The question is which of 12 crystals of space group Imm2 reaches a band gap of 0.5 eV, give or take 0.1 eV. Each candidate gets its own LDA calculation in CP2K 2026.2. All structures had already been relaxed with r2SCAN before these calculations.

What we do know up front is the mean atomic mass of every candidate:

```
candidate     mean atomic mass (u)
In3SbAsP                        95
Al2Ga2InP5                      46
Al2Ga3Sb5                       87
Cd2HgTe2S                      119
CsRbAl2As2O7                    41
Ti3MoN2                         45
In5Sb3P2                       100
Rb2Al2As2O7                     37
GaBiTeS2                        94
Al2Ga2InAs5                     68
Cd3Te2Se                       112
Al2Ga2InN5                      38
```

Here's a helpful pattern: among crystals of space group Imm2, the mean atomic mass and the band gap tend to move in opposite directions. A higher mean atomic mass mostly means a smaller band gap.

1. The first candidate is Cd2HgTe2S, which gives 0.0 eV.
2. Too low. Next is Cd3Te2Se, whose mean atomic mass is lower at 112 u, and it gives 0.3 eV.
3. From a straight line through the last two results, the target sits at about 107 u in mean atomic mass. Nearest of the remaining candidates is In5Sb3P2 (100 u), which gives 0.0 eV.
4. So In5Sb3P2 took us further from the target, even though mean atomic mass said otherwise. Mean atomic mass is only a rough guide, and the search continues. Since the result is below the target, we pick Al2Ga3Sb5 with its lower mean atomic mass of 87 u. That gives 0.4 eV.

So the search stops here: this crystal is the one, found after four runs.